The question addressed here was at which biaxial strain in the (110) plane the volume per atom of LaAs (rock salt) would equal 29.090 Å³ to within 0.030 Å³. It was answered with PBE calculations in VASP. The grid of settings comprised -1.5, -1, -0.5 and 0 % only.

At 0 %, the initial calculation yielded 29.682 Å³. The result was too high. It is known that stretching a crystal usually gives it more volume. The search therefore moved to −0.5 %, and this run gave 29.489 Å³. From the last two points, a linear estimate put the target at roughly −1.53 %. The closest setting, −1.5 %, was used next and gave 29.107 Å³. With this result inside the tolerance, the search ended.

Each calculation reported in this section appears in the table below, in the order in which it was run.

```
strain (%)  volume per atom (Å³)
0                         29.682
−0.5                      29.489
−1.5                      29.107
```